Which of these 12 crystals of three elements has an effective electron mass of 0.349 mₑ, within 0.030 mₑ? I calculated the effective electron mass one candidate at a time with PBE+D3 in CP2K 2026.2. These runs start from structures that PBE had already relaxed. Here is the band gap for each candidate, taken from earlier calculations.

\begin{tabular}{lrr}
\hline
candidate & structure & band gap (eV) \\
\hline
Na4I3Cl & Pm-3m & 3.8 \\
Al3GaO6 & R3 & 4.5 \\
Sr3PbF8 & Cmmm & 5.1 \\
Ga2In3P5 & I-4m2 & 0.7 \\
Sn4SeS7 & R3m & 1.0 \\
Mg3N2O8 & P2\_1/c & 5.0 \\
Cd5SeS4 & R3m & 0.7 \\
BaSeS & Cc & 1.0 \\
Cd6Te5Se & P31m & 0.5 \\
LaAlO3 & R-3c & 4.0 \\
RbAu2Br3 & Cmcm & 1.3 \\
Sn4Se5S3 & Cm & 0.4 \\
\hline
\end{tabular}

Among crystals of three elements, a larger band gap has mostly gone with a larger effective electron mass in earlier results, so the search uses that as a guide.

Starting with Sr3PbF8, the calculated effective electron mass is 0.950 mₑ.

Too high. Going to a smaller band gap, I picked Cd5SeS4 (0.7 eV), which gives 0.095 mₑ.

Too low. Going to a larger band gap, I picked Na4I3Cl (3.8 eV), which gives 0.306 mₑ.

A straight line through the last two results puts the target at a band gap of about 4.4 eV. Among the remaining candidates, Al3GaO6 comes nearest, at 4.5 eV. It gives 0.368 mₑ.

This result fits, so this crystal is the answer and the search ends.